Density of states near the Fermi level screening across crystals of space group P6/mmm

Calculations with rSCAN in VASP 6.6.1, done one candidate at a time, were used to find which of 9 crystals of space group P6/mmm has a density of states near the Fermi level of 0.11 states/eV per atom, within 0.02 states/eV per atom. The mean nearest-neighbour distance of each candidate is known from earlier calculations:

| candidate | mean nearest-neighbour distance (Å) |
|---|---|
| LaPt5 | 2.78 |
| YC2 | 2.10 |
| ZrB2 | 2.07 |
| TiB2 | 1.96 |
| YB2 | 2.17 |
| BaPt5 | 2.78 |
| NbB2 | 2.01 |
| YSi2 | 2.59 |
| LaCu5 | 2.60 |

In crystals of space group P6/mmm, the mean nearest-neighbour distance and density of states near the Fermi level have mostly moved together in earlier results: a larger mean nearest-neighbour distance, a higher density of states near the Fermi level. That is used to pick the next candidate.

First candidate: YSi2, with a density of states near the Fermi level of 0.55 states/eV per atom. The result is too high. TiB2, whose mean nearest-neighbour distance is 1.96 Å and so smaller, gives 0.13 states/eV per atom. This crystal meets the target within the tolerance. Total: two runs.